Crystals that contain hafnium with a prescribed volume per atom

Among 14 crystals that contain hafnium, we look for one with a volume per atom of 13.3 Å³, to within 0.3 Å³. Candidates are calculated one after another with PBE in CP2K 2026.2.

The candidates, with their known mean atomic mass:

```
candidate,structure,mean atomic mass (u)
Ba2HfVO6,P4/mmm,60.01
HfTiWN3,P3m1,75.37
Y2HfTiC8,Pmmm,41.69
SrHfTiPbO6,Pmmm,61.72
ZrHfTiGeO8,I-4,43.18
Sr2HfTiO6,I4/m,49.76
HfO2,Pca2_1,70.16
ZrHf3C4,R-3m,84.34
ZrHfSO,P-6m2,79.44
HfSe2,I-42d,112.14
Ba2HfPbO6,Fm-3m,75.63
ZrHfNbN3,Imm2,67.44
Zr2Hf4P5C,Cm,88.61
KLaHf2O6,Fm-3m,63.10
```

Among crystals that contain hafnium, a higher mean atomic mass has mostly gone with a larger volume per atom in earlier results. The search uses this as a guide.

The search begins with ZrHfTiGeO8, which gives 10.8 Å³. The last result is too low, so the next candidate has a higher mean atomic mass: Sr2HfTiO6, with 49.76 u. It gives 13.1 Å³. This crystal meets the target 13.3 Å³ within the tolerance, so it is the one sought. The search ends after two runs.